## Matching a desired shear modulus within a set of crystals that contain lanthanum

Which of 10 crystals that contain lanthanum reaches a shear modulus of 9.9 GPa, within 2.0 GPa? To answer this, I computed the shear modulus of one candidate at a time with CHGNet 0.3.0 in the chgnet package.

Earlier calculations provide the mean nearest-neighbour distance for each of the candidates. These values are collected in the table below.

\begin{tabular}{lr}
\hline
candidate & mean nearest-neighbour distance (Å) \\
\hline
LaPd3 (Cu3Au type) & 2.992 \\
La2TiNiO6 (P4/mmm) & 2.090 \\
LaRh3B (Pm-3m) & 2.323 \\
La2TiBiO6 (R3) & 2.137 \\
LaBi (rock salt) & 3.314 \\
LaFe2BiO6 (R3) & 2.087 \\
LaScAlBiO6 (R3) & 2.044 \\
La2NiSnO6 (P2\_1/c) & 2.156 \\
LaPrV2O6 (P4/mmm) & 2.135 \\
NaLaTaAlO6 (F-43m) & 2.082 \\
\hline
\end{tabular}

For crystals that contain lanthanum, previous results indicate that the shear modulus is mostly lower when the mean nearest-neighbour distance is larger. This guided my selection. The first candidate was LaRh3B, for which I obtained a shear modulus of 19.2 GPa. That is too high. Moving to a larger mean nearest-neighbour distance, I calculated LaPd3, whose mean nearest-neighbour distance is 2.992 Å, and found 16.7 GPa. Since the result is above the target, the next candidate was LaBi, with a larger mean nearest-neighbour distance of 3.314 Å. This gave 8.6 GPa. This crystal is therefore the one I was looking for.